The question is which of 8 crystals of space group I-42m that contain tellurium has an elastic constant C33 of 48 GPa within 1 GPa. To answer it, we calculate the elastic constant C33 with MACE-MPA-0+D3(BJ) in MACE, taking the candidates one by one.

From earlier calculations we already know the formation energy of each candidate, as listed in the following table.

```
candidate,formation energy (eV/atom)
CdAg2SiTe4,-0.094
LiAlCd2Te4,-0.508
Cu2HgSiTe4,-0.049
AlCd2CuTe4,-0.288
Au2HgSiTe4,0.007
Ag2HgSiTe4,-0.036
AlCd2AgTe4,-0.311
Li2HgSiTe4,-0.396
```

Our choice is guided by earlier results for crystals of space group I-42m that contain tellurium, in which a higher formation energy mostly went along with a higher elastic constant C33.

Beginning with LiAlCd2Te4, we find an elastic constant C33 of 43 GPa.

As the last result is too low, we pick Li2HgSiTe4, whose formation energy of -0.396 eV/atom is higher, and find 37 GPa.

Contrary to the rule of thumb, Li2HgSiTe4 took us further from the target, which shows that the formation energy does not decide everything. The search goes on. To raise the result, a candidate with a higher formation energy is selected: AlCd2CuTe4 (-0.288 eV/atom), giving 60 GPa.

A straight line through the last two results puts the target at a formation energy of about -0.344 eV/atom. Of the crystals left, AlCd2AgTe4 comes nearest, with -0.311 eV/atom, and it gives 48 GPa.

Since this is within the tolerance of the target, this crystal is the one we were looking for.